## Screening crystals of space group R-3m for a target mean nearest-neighbour distance

One at a time, candidates from 11 crystals of space group R-3m are calculated with rev-vdW-DF2 in CP2K, until one shows a mean nearest-neighbour distance of 2.833 Å within 0.030 Å.

Already available for all candidates is the mean atomic mass, listed here:

```
candidate	mean atomic mass (u)
Mg3ZnS4	33.32
RbLuO2	73.11
LaTaP2I2	105.93
NbO2	41.63
SrHfN2	73.53
SrCaBr4	74.55
Zr2PN	56.86
Bi2S3	102.83
Bi2Te3	160.15
Bi2Se3	130.97
Cs4HgP2	113.45
```

For crystals of space group R-3m, earlier results suggest that the mean nearest-neighbour distance is mostly larger where the mean atomic mass is higher. The choice of candidates follows this trend.

1. The search starts with NbO2, whose mean nearest-neighbour distance comes out as 2.082 Å.
2. The value falls short of the target. Next is Cs4HgP2, which has a higher mean atomic mass (113.45 u), and it gives 3.107 Å.
3. A linear estimate places the target at a mean atomic mass of about 94.25 u. The nearest candidate still available is Bi2S3, with 102.83 u, and its result is 2.822 Å.

With this result the target is met, and the search among the crystals is complete.